## Finding the strain along [1-100] under uniaxial stress that gives Ga2SeS (P-6m2) a chosen density

Task: find the strain along [1-100] under uniaxial stress that brings the density of Ga2SeS (P-6m2) to 4.437 g/cm³. The result may deviate by 0.005 g/cm³. We compute with PBE+D3(BJ) in GPAW 26.7.0. The search is limited to the settings -2, -1, 0, +1 and +2 %.

A run at 0 % comes first. It returns 4.486 g/cm³. The value so far is too high. We know that stretching a crystal usually lowers its density. The next setting is therefore +1 %. It gives 4.461 g/cm³. A straight line through the last two runs reaches the target at about +2.0 %. The nearest available setting is +2 %. It gives 4.437 g/cm³. This matches the target of 4.437 g/cm³ within the tolerance. The search ends after three runs.

The runs are summarized in the following table. They appear in the order in which they were carried out.

| strain (%) | density (g/cm³) |
|---|---|
| 0 | 4.486 |
| 1 | 4.461 |
| 2 | 4.437 |